Here the question is which of 11 crystals that contain rhodium reaches a density of 11.2 g/cm³, within 0.4 g/cm³. The candidates are calculated with PBE in CP2K 2026.2, one at a time.

Each candidate's mean atomic mass is known in advance. The values are as follows.

| candidate | structure | mean atomic mass (u) |
|---|---|---|
| Al3Rh | Cu3Au type | 46.0 |
| Rh3Ir | Pmm2 | 125.2 |
| Al5NiRh2 | Pmm2 | 49.9 |
| Al8CoCuRh2 | Cmmm | 45.3 |
| Al2RhRu | P4/mmm | 64.5 |
| RhRu | P4/mmm | 102.0 |
| Rh3Ge | Cu3Au type | 95.3 |
| Ta3Rh | Cu3Au type | 161.4 |
| Al2RhIr | P4/mmm | 87.3 |
| AuRhPb4 | I422 | 188.1 |
| Al3NiRhIr | P4mm | 72.5 |

The choice is guided by earlier results for crystals that contain rhodium. In these, a higher mean atomic mass mostly comes with a higher density.

The search starts with Al2RhRu, which gives 7.9 g/cm³.

As the value falls short of the target, a crystal with a higher mean atomic mass is chosen next. This is RhRu, at 102.0 u, and the result is 12.1 g/cm³.

A linear estimate from the two most recent results suggests a mean atomic mass of roughly 94.0 u. The closest candidate left is Rh3Ge, at 95.3 u, which yields 11.0 g/cm³.

This crystal therefore meets the target, and the search stops after three runs.